# Biaxial strain in the (001) plane as a control parameter for the band gap of TiWO5 (Pmn2_1)

Calculations with HSEsol in the unnamed code are used to locate the biaxial strain in the (001) plane at which TiWO5 (Pmn2_1) has a band gap of 2.41 eV, within 0.02 eV. The geometries had been optimized with PBE prior to the calculations reported here. Calculations are available only at -1, -0.5, 0, +0.5 and +1 %.

At +0.5 %, the starting point, the value is 2.49 eV. The value exceeds the target, but one run alone does not reveal the direction to go. A second run at -0.5 % gives 2.30 eV. A straight line through the previous two results crosses the target at about +0.08 %. Taking the nearest available setting, 0 %, yields 2.40 eV. The value falls within the tolerance, which ends the search after three runs.